This search identifies, among 10 crystals of space group Pm that contain phosphorus, a crystal whose effective hole mass equals 0.129 mₑ within 0.004 mₑ, calculating one candidate at a time (r2SCAN, GPAW 26.7.0). The underlying crystal structures were obtained by relaxation with PBEsol. Previously calculated band gaps of the candidates are given below.

```
candidate      band gap (eV)
AlGa2InP4               1.65
Ga5In3P8                1.55
AlGa2InAs2P2            0.88
Ga2Sb2As3P              1.00
AlGa7SbAs5P2            0.73
Al2GaIn2As3P2           1.29
AlGaIn6P8               1.22
AlGa7Sb2As5P            0.49
Al2Ga2InAs3P2           1.25
Al4GaIn5As6P4           1.09
```

Earlier results show that crystals of space group Pm that contain phosphorus with a larger band gap mostly have a larger effective hole mass. The selection follows this trend. For AlGaIn6P8, the first candidate, the effective hole mass is 0.211 mₑ. The result exceeds the target. Next is AlGa2InAs2P2, with a smaller band gap of 0.88 eV, which yields 0.209 mₑ. To lower the result, the next candidate has a smaller band gap: AlGa7Sb2As5P at 0.49 eV, yielding 0.130 mₑ. This crystal meets the target of 0.129 mₑ, ending the search after three runs.